For RuWO4 (Cmmm) I wanted the share of O replaced by P at which the lattice parameter c reaches 2.82 Å, within 0.01 Å. I searched for it with r2SCAN calculations in VASP. The available settings are 0, 6.25, 12.5 and 25 %. No runs are possible between or beyond these values.

The first run, at 6.25 %, gave 2.88 Å. The value is too high, and one run alone does not show the direction. A second run at 12.5 % gave 2.89 Å. The last step went the wrong way, so I tried 0 %, on the other side. It gave 2.83 Å. Since this lies within the tolerance, no further runs were needed. The search took three runs in total.

The runs described above appear in the table below, earliest first.

```
share replaced (%)	c (Å)
6.25	2.88
12.5	2.89
0	2.83
```